**Target density for GaIn5As6 (Pm): search over biaxial strain in the (010) plane**

The question for GaIn5As6 (Pm) is which biaxial strain in the (010) plane gives a density of 5.587 g/cm³ within 0.010 g/cm³. Runs with PET-OMAD-S in UPET settle it. Calculations can be done at -1.5, -0.75, 0, +0.75 and +1.5 % only, which sets the resolution of the answer.

A first run at 0 % yields 5.538 g/cm³. The current result is too low, and stretching a crystal usually lowers its density. The search accordingly continues with -0.75 % and obtains 5.590 g/cm³. With this, the target is met and the search is complete. An interpolation between the runs puts the exact value of 5.587 g/cm³ at about -0.707 %.